At which biaxial strain in the (11-20) plane does the density of ZnCd7S8 (P3m1) reach 4.745 g/cm³, within 0.010 g/cm³? Calculations with Stillinger-Weber in LAMMPS answer this. Calculations are available only at the following settings: -0.8, 0, +0.8 and +1.6 %.

We start at 0 % and obtain 4.772 g/cm³. The value so far is too high. Since stretching a crystal usually lowers its density, the next setting should lie on the side this indicates, so we try +0.8 %. It gives 4.719 g/cm³. The target of 4.745 g/cm³ lies between the results for 0 % and +0.8 %, which are neighbouring settings, but neither result is within the tolerance. The closer of the two is +0.8 %, at 4.719 g/cm³. A straight line between the two results reaches the target at about +0.41 %.